### Selecting from crystals of space group R-3m by effective hole mass

We have 11 crystals of space group R-3m and want one with an effective hole mass of 0.215 mₑ, give or take 0.030 mₑ. The effective hole mass is calculated with WC, using FLEUR MaX-R8.1, for one crystal at a time. The structures used here had already been relaxed with another method, PBEsol. For each candidate, the band gap is known from previous calculations. We list these values first.

```
candidate,band gap (eV)
YSc2InN4,0.66
SrPb3Se2S2,0.68
Ca2AsBr,1.31
CaMgO2,4.34
CdPb3Te4,0.30
YScAl2N4,0.49
Ca2AsCl,1.23
KYO2,3.99
B6Sb,2.02
KYS2,2.18
Sc3Ga2N5,0.88
```

The search is guided by a trend seen in earlier results for crystals of space group R-3m, where a larger band gap mostly goes with a larger effective hole mass. The first candidate is B6Sb, and its effective hole mass comes out as 0.520 mₑ. Too high. We therefore choose CdPb3Te4, with a smaller band gap of 0.30 eV, and obtain 0.236 mₑ. So this crystal fits the target within the tolerance, and we stop here.